For 8 crystals that contain zirconium I look for a minimum direct gap of 5.7 eV, allowing 0.2 eV. The minimum direct gap is calculated in VASP 6.6.1 with HSE06, one candidate after another. The structures used here had been relaxed beforehand with r2SCAN, not with the method of the calculations themselves.

Known beforehand is the mean atomic mass of each candidate. It is listed here.

| candidate | structure | mean atomic mass (u) |
|---|---|---|
| ZrHf3O8 | P-43m | 62.9 |
| ZrSe2 | P4_2/nmc | 83.1 |
| Ba2ZrPbO6 | Fm-3m | 66.9 |
| ZrSi2GeO8 | Cm | 29.0 |
| ZrS2 | P4_2/nmc | 51.8 |
| ZrO2 | P4_2/nmc | 41.1 |
| Sr3Zr2HfO9 | P4/mmm | 51.2 |
| ZrHf2TiO8 | Immm | 52.0 |

Earlier results for crystals that contain zirconium show that those with a higher mean atomic mass mostly have a smaller minimum direct gap, and I use this to guide the choice.

A first calculation, for Ba2ZrPbO6, gives a minimum direct gap of 3.9 eV. The value falls short of the target. Next comes Sr3Zr2HfO9, with a lower mean atomic mass of 51.2 u, and it gives 5.3 eV. To bring the value up I take ZrO2, whose mean atomic mass of 41.1 u is lower. It yields 5.8 eV. This is the crystal I was looking for.